Question: which of 9 crystals of space group Fdd2 has an effective hole mass of 1.053 mₑ, within 0.020 mₑ? The effective hole mass is calculated with PBEsol in VASP 6.6.1, one candidate at a time. Earlier calculations give the band gap of each candidate:

```
candidate  band gap (eV)
Ca3P4               0.70
P2Se5               0.46
Au2GeS3             0.60
Ba3P4               0.40
Sr3As4              0.52
As2O3               3.49
HfP2S6              2.29
NaBiTe2             0.57
Ta2Te2Se9           0.35
```

For crystals of space group Fdd2, earlier results suggest that the effective hole mass is mostly larger where the band gap is larger, so the choice follows the band gap.

1. First up is Ca3P4, at 1.149 mₑ.
2. The result is too high. Next comes Ta2Te2Se9, whose band gap is smaller (0.35 eV). It gives 0.793 mₑ.
3. A straight line through the two latest results reaches the target at a band gap of about 0.61 eV. Next is Au2GeS3, the closest left at 0.60 eV, giving 0.859 mₑ.

Outcome: none. By the search rule and the results so far, the band gap should lie between 0.60 eV and 0.70 eV. No remaining candidate has a band gap in that interval. The nearest value came from Ca3P4 (1.149 mₑ).